I wanted to find the biaxial strain in the (001) plane at which Nb2W2Mo (I4/mmm) had a density of 12.37 g/cm³, to within 0.04 g/cm³, and ran PBE calculations in CP2K 2026.2 to find it. I was limited to runs at 0, +1.5, +3 and +4.5 %, so no intermediate settings were tried.

My first run was at 0 %. It gave 12.83 g/cm³.

The result so far was too high, and stretching a crystal usually lowers its density. That pointed to +1.5 % as the next setting, which gave 12.59 g/cm³.

Drawing a straight line through the last two results put the target at roughly +2.9 %, so I ran the closest available setting, +3 %. It gave 12.35 g/cm³.

The result was within the tolerance, which ended the search after three runs.